**Searching among crystals that contain lutetium for a target shear modulus**

We search among 9 crystals that contain lutetium for a crystal with a shear modulus of 46.32 GPa, within 2.00 GPa. We calculate the shear modulus for one candidate at a time with r2SCAN in the unnamed code. The table below gives the volume per atom of every candidate from earlier calculations.

| candidate | structure | volume per atom (Å³) |
|---|---|---|
| LuWO4 | Cmmm | 12.527 |
| LuPtBi | half-Heusler | 24.190 |
| LuIn3 | Cu3Au type | 23.730 |
| LuSc2AlO6 | R3 | 11.284 |
| Lu5Y2GaN8 | P4/mmm | 13.286 |
| NaLuRhSb | F-43m | 18.919 |
| LuGaIn2O6 | P-6m2 | 12.772 |
| LiLu | CsCl type | 23.811 |
| Lu4SeS3 | Pm-3m | 19.970 |

The choice of candidates follows a trend seen in earlier results for crystals that contain lutetium. In these, a larger volume per atom usually comes with a lower shear modulus. For LuWO4, the first candidate, the calculation gives 84.21 GPa. This is too high, so we turn to a crystal with a larger volume per atom: NaLuRhSb, with a volume per atom of 18.919 Å³, gives 46.18 GPa. This crystal fulfils the criterion, which concludes the search.